Target: a density of 3.011 g/cm³ ± 0.008 g/cm³ for Li7NbO6 (R3). Setting varied: biaxial strain in the (0001) plane. Method: PBEsol, run in the unnamed plane-wave code. Only the settings -2, -1, 0, +1 and +2 % are available for runs.

At 0 % the first run gives 3.084 g/cm³.

The result so far is too high. As stretching a crystal usually lowers its density, the search moves to +2 %, which yields 3.006 g/cm³.

This lies within the tolerance of the target, so no further run is needed. Total: two runs.

For exactly 3.011 g/cm³, interpolation between runs gives about +1.87 %.